## Adjustment of pressure to reach a set density for Ga (Cmce)

The aim was to find the pressure at which the density of Ga (Cmce) reached 7.37 g/cm³, within 0.06 g/cm³. This was determined by calculations with r2SCAN in the unnamed code. The available settings were limited to 0, 5, 10 and 20 GPa, and no runs were made at other values.

Starting at 0 GPa, the calculation returned 6.03 g/cm³. The result up to this point was too low. Because pressure raises the density, the setting was changed to 5 GPa. This gave 6.45 g/cm³.

A linear estimate from the last two runs gave about 16.0 GPa, and the calculation was therefore made at 20 GPa, the nearest setting, yielding 7.33 g/cm³. The result at 20 GPa, 7.33 g/cm³, met the target of 7.37 g/cm³, which ended the search after three runs.